Which of 14 crystals that contain selenium has a basal-plane lattice thermal conductivity at 300 K of 4.27 W/(m K) within 0.40 W/(m K) is determined by PET-OMAD-S calculations in UPET 0.3.1, one candidate at a time.

From earlier calculations, the candidates have the following transverse speeds of sound.

```
candidate   structure  transverse speed of sound (km/s)
CdSe         wurtzite                              1.59
CsLaSe2          R-3m                              1.67
YTlSe2           R-3m                              1.86
CdAg2GeSe4      I-42m                              1.58
AlAgHg2Se4      I-42m                              1.54
Sr2CaSe3        P-3m1                              2.53
ZnCdSe2          P3m1                              1.89
Cd6Te3Se2S       P3m1                              1.58
MgSe         wurtzite                              1.85
Cd5Se4S           R3m                              1.64
BeCd2Se3         P3m1                              1.86
Zn5Te2Se3         R3m                              2.10
Zn3CdSe2S2       P3m1                              2.24
Bi2SeO2        I4/mmm                              1.77
```

The choice is guided by earlier results for crystals that contain selenium: where the transverse speed of sound is higher, the basal-plane lattice thermal conductivity at 300 K is mostly higher as well.

We start with YTlSe2, which gives 1.31 W/(m K).

Too low, so we move to a higher transverse speed of sound: Zn3CdSe2S2, with 2.24 km/s, gives 9.23 W/(m K).

By a straight line through the two latest results, the target lies near a transverse speed of sound of 2.00 km/s. Zn5Te2Se3, at 2.10 km/s, is nearest and gives 10.77 W/(m K).

The result for Zn5Te2Se3 runs against the rule of thumb and away from the target, showing that more than the transverse speed of sound counts. The search goes on. Since the value exceeds the target, ZnCdSe2 follows, with a lower transverse speed of sound (1.89 km/s) and a result of 4.32 W/(m K).

This lies within tolerance, so this crystal is the one sought.